# Dependence of the band gap of GaInSeS (single layer) on biaxial strain in its plane

For GaInSeS (single layer), the biaxial strain in its plane is varied until the band gap is within 0.020 eV of 1.899 eV. All runs use PBEsol in GPAW 26.7.0. Calculations are available only at -1, -0.5, 0, +0.5 and +1 %.

The search starts at −1 %, which gives 1.976 eV. The search started at an end of the setting range. That run gave a value above the target, so the remaining candidates all lie on one side of it. −0.5 % is next and gives 1.891 eV. This value meets the target within the tolerance, and the search is finished after two runs.